We want to find, among 11 crystals that contain zirconium, one with a longitudinal speed of sound of 6.78 km/s, give or take 0.10 km/s. Candidates are calculated one after another with SevenNet-l3i5 in SevenNet 0.13.0. The mean nearest-neighbour distance of each candidate is already known from earlier calculations and is listed below.

| candidate | structure | mean nearest-neighbour distance (Å) |
|---|---|---|
| Zr3O2 | R-3c | 2.2764 |
| ZrTiSi2N4O2 | P1 | 1.7322 |
| BaSrZr2O6 | Pmm2 | 2.2390 |
| ZrTaNb2N4 | P3m1 | 2.2236 |
| Zr2CuPt | P4/mmm | 2.8511 |
| Zr2Hf3NO4 | R3m | 2.2380 |
| Sr4ZrHfO8 | P2/m | 2.2352 |
| Zr3P4 | I-43d | 2.7212 |
| Zr2NbCN2 | Imm2 | 2.2580 |
| ZrHfS4 | P2_1/m | 2.5743 |
| ZrGeO4 | Pc | 1.8884 |

The choice is guided by earlier results for crystals that contain zirconium, in which candidates with a larger mean nearest-neighbour distance mostly have a lower longitudinal speed of sound.

Starting with ZrHfS4, the result is 4.70 km/s.

Since the value is too low, a crystal with a smaller mean nearest-neighbour distance comes next. That is ZrGeO4, at 1.8884 Å, and it yields 7.17 km/s.

The result is too high. Choosing a larger mean nearest-neighbour distance, we take ZrTaNb2N4, whose mean nearest-neighbour distance is 2.2236 Å, and get 7.31 km/s.

Against the rule of thumb, ZrTaNb2N4 ends up further from the target. The mean nearest-neighbour distance is therefore only part of the picture, and the search continues. Since the value is too high, a crystal with a larger mean nearest-neighbour distance comes next. That is Zr3O2, at 2.2764 Å, and it yields 6.71 km/s.

That makes this the crystal we were after, and the search is complete.